Search over biaxial strain in the (10-10) plane for a target volume per atom in Ti (hcp)

This report covers a search for the biaxial strain in the (10-10) plane that gives Ti (hcp) a volume per atom of 16.823 Å³ within 0.050 Å³, based on HSE06 calculations in the unnamed code. Runs can only be made at the following settings: -2.4, -1.2, 0, +1.2 and +2.4 %.

At +1.2 %, the first calculation yields 17.444 Å³. Status: the value is too high. It is known that stretching a crystal usually gives it more volume. Setting 0 % lies on the side this indicates, and its result is 17.187 Å³.

By a linear estimate the target lies at about −1.7 %. The nearest setting, −1.2 %, is run next and gives 16.963 Å³. The last two runs, joined by a straight line, point to roughly −2.0 %. Run at −2.4 %: 16.712 Å³. The target of 16.823 Å³ lies between the results for −2.4 % and −1.2 %, which are neighbouring settings, but neither result falls within tolerance. The closest is −2.4 %, at 16.712 Å³. Linear interpolation between the two reaches the target at about −1.9 %. The search ends without a matching setting.